The task: among 12 films that contain germanium, find one with a work function of 3.89 eV, within 0.03 eV. Each candidate takes a PBE calculation in the unnamed code, run one after another. Each candidate's mean nearest-neighbour distance is known from earlier calculations and is shown below.

```
candidate	crystal structure	film	mean nearest-neighbour distance (Å)
NbFe6Ge6(10-11)	P6/mmm	7.7 Å	2.47
BaMnCoGe2(010)	Fdd2	5.3 Å	2.57
WMo3Si2Ge2(100)	–	10 Å, W at the surface	2.52
NbMnGe4(100)	C2/m	4.2 Å	2.65
PdPtSiGe(010)	Pmc2_1	12.3 Å	2.43
HfTiSi2Ge2(110)	F222	6.5 Å	2.53
Ta2Pt6Si3Ge(100)	–	8 Å, Ta at the surface	2.49
NiPd2IrGe2(010)	P2_1/m	3.8 Å	2.46
TaNi4Si2Ge(010)	–	12 Å, Ta at the surface	2.34
SiGe2Pb3C6(10-10)	P31m	15.6 Å	2.01
Si3Ge2Sn2C3(11-20)	R3m	5.4 Å	1.99
ZrTiSi2Ge2(110)	F222	11.0 Å	2.61
```

Among films that contain germanium, a larger mean nearest-neighbour distance mostly goes with a smaller work function, according to earlier results. This helps us choose.

1. Starting with SiGe2Pb3C6(10-10), we get a work function of 4.70 eV.
2. Too high. We pick a crystal with a larger mean nearest-neighbour distance, TaNi4Si2Ge(010) (2.34 Å), and get 4.41 eV.
3. To come down, we choose HfTiSi2Ge2(110), whose mean nearest-neighbour distance is larger, at 2.53 Å. Its result is 4.57 eV.
4. Against the rule of thumb, HfTiSi2Ge2(110) took us away from the target. The mean nearest-neighbour distance alone does not decide the result, so the search goes on. To come down, we choose ZrTiSi2Ge2(110), whose mean nearest-neighbour distance is larger, at 2.61 Å. Its result is 3.90 eV.

After four runs, ZrTiSi2Ge2(110) reaches 3.90 eV, which meets the target of 3.89 eV.